This search covers 10 crystals that contain tungsten. The target is a formation energy of -1.59 eV/atom, with a tolerance of 0.07 eV/atom, and I calculate the candidates singly with PBE in CP2K 2026.2. The following table lists the known mean atomic mass for each candidate.

\begin{tabular}{lrr}
\hline
candidate & structure & mean atomic mass (u) \\
\hline
CsLiWO4 & I-4 & 55 \\
RuW & Imma & 142 \\
AlW & WC type & 105 \\
Zr2V2WMo & C2/m & 94 \\
VWCN & R3m & 65 \\
K2WBr3Cl3 & Fmm2 & 68 \\
Zr4HfTi2WN8 & I4/mmm & 58 \\
ZrWC2 & R-3m & 75 \\
CrW3C2N2 & Fmm2 & 82 \\
AlW3 & R-3m & 145 \\
\hline
\end{tabular}

I used a trend from earlier results for crystals that contain tungsten. Those with a higher mean atomic mass mostly also have a higher formation energy.

The first candidate is AlW, with a formation energy of 0.03 eV/atom. Above target, so the next candidate is CsLiWO4, with a lower mean atomic mass of 55 u. It gives -2.34 eV/atom. From a linear estimate over the last two runs, the mean atomic mass should be about 71 u. The closest remaining candidate is K2WBr3Cl3 at 68 u, which gives -1.23 eV/atom. Drawing a straight line through the two latest results suggests a mean atomic mass of roughly 64 u. The closest remaining crystal is VWCN, at 65 u, which yields -0.40 eV/atom. The result for VWCN moved away from the target, against the rule of thumb, so the mean atomic mass is not all that counts. I continue the search. Since the result is too high, I moved to Zr4HfTi2WN8, whose mean atomic mass is lower at 58 u. The result is -1.55 eV/atom. With this result, I have found the crystal I was looking for, after five runs.